## Target density of WMoSe2S2 (P3m1) and the corresponding biaxial strain in the (0001) plane

For WMoSe2S2 (P3m1), the biaxial strain in the (0001) plane that brings the density to 7.68 g/cm³ within 0.03 g/cm³ was sought through calculations with PBE+D3(BJ) in the unnamed code. Runs are restricted to the settings -4.5, -3, -1.5 and 0 %.

At -3 %, the first calculation yielded 7.89 g/cm³. The result up to this point was too high. This, together with the fact that stretching a crystal usually lowers its density, led to 0 % being calculated next, and 7.51 g/cm³ was obtained. By a linear estimate, the target is reached at about -1.3 %. The run at the nearest setting, -1.5 %, yielded 7.70 g/cm³. The target of 7.68 g/cm³ was thus met within the tolerance, and no further runs were made.